We have 12 crystals of space group Cm and want the one whose minimum direct gap is 1.59 eV, give or take 0.05 eV. Each candidate is calculated separately with GLLB-SC in GPAW 26.7.0. The crystal structures were relaxed beforehand with PBE+D3(BJ), not with the method used for these values. The table below gives the known mean atomic mass of each candidate.

| candidate | mean atomic mass (u) |
|---|---|
| As4Se3S3 | 63 |
| ScB7N8 | 15 |
| BiSb3Te3S3 | 105 |
| WMoSeS3 | 76 |
| ZrHf3Se7S | 101 |
| HfSn2Se2S4 | 78 |
| Sn3SeS5 | 66 |
| Sb4Te4SeS | 111 |
| Bi2Sb2Te4SeS | 128 |
| Ga3Se2S | 67 |
| ZrHfSe2S2 | 82 |
| Mo2TeSe3 | 93 |

A rule of thumb from earlier work on crystals of space group Cm: where the mean atomic mass is higher, the minimum direct gap is mostly smaller. This guides the choice here.

The first candidate is ZrHfSe2S2, and its minimum direct gap comes out at 1.22 eV. The result is below the target, so I moved to a crystal with a lower mean atomic mass, namely Sn3SeS5 (66 u). That gives 2.02 eV. A straight line through the last two results puts the target at a mean atomic mass of about 75 u. Of the remaining candidates, WMoSeS3 comes nearest (76 u), and it gives 1.90 eV. To bring the value down, the next candidate needs a higher mean atomic mass. That is HfSn2Se2S4, with 78 u, which gives 1.58 eV. So this crystal is the one, found after four runs.